We look for the share of Cd replaced by Mg at which Cd6Te5Se (P31m) has a band gap of 2.8 eV. A result within 0.1 eV of this counts as a match. All runs use PBE0@PBE in GPAW. These calculations did not relax the structures themselves. The structures had already been relaxed with PBE. It helps to know from the start that runs are possible only at 0, 16.7, 50, 83.3 and 100 % and at no setting in between.

Our first calculation is at 16.7 %, and the result is 2.2 eV.

So far the value is too low. To learn which way to move, we need a second point, and we take it at 0 %. The result is 1.9 eV.

The last two runs define a straight line, and that line reaches the target near 50 %. The closest setting on offer is 50 %. It gives 2.8 eV.

That result lies within the tolerance, and we can stop here. The search took three runs.